Finding the share of Cl replaced by F that gives NaCl (rock salt) a chosen density

The question here is which share of Cl replaced by F brings the density of NaCl (rock salt) to 2.655 g/cm³ within 0.030 g/cm³. It is answered with PBE calculations in SIESTA 5.4.2. The choice is limited to 0, 25, 50, 75 and 100 %, because runs were possible only at these settings.

We start at 25 %, which gives 2.119 g/cm³. The value is too low. Since a single run does not show the direction, a second run follows at 50 %, giving 2.201 g/cm³.

The last step was in the right direction but too short. Continuing to 100 % gives 2.652 g/cm³. This meets the target within the tolerance, which ended the search.

For reference, the runs above are listed in the table below in the order they were performed.

```
share replaced (%)  density (g/cm³)
25                            2.119
50                            2.201
100                           2.652
```